The aim is to find the pressure at which the Fermi velocity of AlBSbN (Pmm2) reaches 7.83 ×10⁵ m/s, within 0.04 ×10⁵ m/s. This is determined by calculations with PBEsol in VASP 6.6.1. Runs can be carried out at 0, 3, 6, 9 and 12 GPa and at no other settings.

Starting at 9 GPa gave 7.74 ×10⁵ m/s. As the result lies below the target and the trend is not yet known, a second point was calculated at 3 GPa, with the result 7.40 ×10⁵ m/s. The last step went the wrong way, so the next run was placed on the other side, at 12 GPa. It gave 7.84 ×10⁵ m/s. With this result inside the tolerance, the search was concluded after three runs. If exactly 7.83 ×10⁵ m/s is required, interpolation between the runs gives a setting of about 11.70 GPa.